The aim here is to find the biaxial strain in its plane at which the film height of WMoSe4 (single layer) comes to 3.397 Å, within 0.006 Å. Each step is a PBEsol calculation run in GPAW. Calculations are available only at -2.4, -1.2, 0, +1.2 and +2.4 %, so the answer has to be one of these settings.

The search opens with a run at +1.2 %, which gives 3.309 Å. This is too low, and a single run does not tell us which way to move, so a second run is made at +2.4 %. It gives 3.282 Å. Fitting a straight line to the last two runs puts the target at about -2.7 %. We take -2.4 %, as close as we can get, and find 3.398 Å. We have thus reached 3.397 Å within the tolerance, and the search finishes here.